## The share of F replaced by O at which CsCdF3 (cubic perovskite) reaches a given distance to the site's neighbours

For CsCdF3 (cubic perovskite), the distance to the site's neighbours should be 2.210 Å, within 0.002 Å. Which share of F replaced by O gives this? PBEsol calculations in Quantum ESPRESSO are used to find out. Runs are possible only at 0, 4.17, 8.33 and 16.67 %.

The calculation at 0 % comes first. It gives 2.233 Å. The first run sat at an end of the range. Its value was too high. So only the settings on one side are left. We try 4.17 % next and get 2.209 Å. That is close enough. The search took two runs.